# Finding a crystal with a chosen longitudinal speed of sound among crystals of two elements

This search looks among 13 crystals of two elements for one whose longitudinal speed of sound is 3.147 km/s within 0.300 km/s, calculating candidates one by one with PET-MAD-S 1.6 in UPET 0.3.1.

Earlier calculations provide the mean nearest-neighbour distance for every candidate, as summarised below.

```
candidate	structure	mean nearest-neighbour distance (Å)
CaB6	Pm-3m	1.862
BaF2	fluorite	2.680
MgS	rock salt	2.604
Au2Bi	cubic Laves	3.005
TaNb	CsCl type	2.870
VAu3	P4/mmm	2.773
SiGe	P-3m1	2.395
Si7Ge	I-42m	2.362
SiO2	rutile	1.759
Al2Au	antifluorite	2.610
CsBr	rock salt	3.657
Ge7Pb	Amm2	2.506
SnPb3	P-4m2	2.939
```

For crystals of two elements, earlier results indicate that the longitudinal speed of sound is mostly lower where the mean nearest-neighbour distance is larger, and the search made use of this.

The first candidate is Ge7Pb, whose longitudinal speed of sound comes out as 3.957 km/s.

This is too high, so a crystal with a larger mean nearest-neighbour distance comes next: Al2Au, whose mean nearest-neighbour distance is 2.610 Å. It gives 4.484 km/s.

The result for Al2Au runs against the rule of thumb and away from the target, indicating that the mean nearest-neighbour distance does not fully determine it. The search proceeds. Since the result lies above the target, we turn to a crystal with a larger mean nearest-neighbour distance, namely TaNb (2.870 Å), which yields 3.529 km/s.

A linear estimate from the last two results places the target near a mean nearest-neighbour distance of 2.974 Å, so we take Au2Bi, the closest remaining candidate at 3.005 Å, which yields 2.999 km/s.

Its value matches the target of 3.147 km/s within the tolerance, so this crystal is the one the search was looking for.